The aim is to find which of 11 crystals with the hcp structure has a maximum zone-centre phonon frequency without LO shift of 95.24 cm⁻¹, within 6.00 cm⁻¹. The maximum zone-centre phonon frequency without LO shift is calculated for one candidate at a time with PBE in GPAW 26.7.0.

The mean nearest-neighbour distance of each candidate is known from earlier calculations and is listed in the table below.

| candidate | mean nearest-neighbour distance (Å) |
|---|---|
| Mn | 2.47 |
| Nb | 2.86 |
| Zr | 3.18 |
| Ti | 2.88 |
| Y | 3.55 |
| Os | 2.69 |
| Lu | 3.40 |
| W | 2.78 |
| Rh | 2.70 |
| Sr | 4.25 |
| Hf | 3.14 |

The choice was guided by earlier results for crystals with the hcp structure, among which those with a larger mean nearest-neighbour distance mostly have a lower maximum zone-centre phonon frequency without LO shift.

Starting with Zr, the calculated maximum zone-centre phonon frequency without LO shift is 149.88 cm⁻¹.

Since the value is too high, the next candidate is Y, with a larger mean nearest-neighbour distance of 3.55 Å. Its result is 150.46 cm⁻¹.

The result for Y moved away from the target, against the rule of thumb, so the mean nearest-neighbour distance is not all that counts. The search continues. Since the value is too high, the next candidate is Sr, with a larger mean nearest-neighbour distance of 4.25 Å. Its result is 90.26 cm⁻¹.

This crystal meets the target within the tolerance, which ended the search after three runs.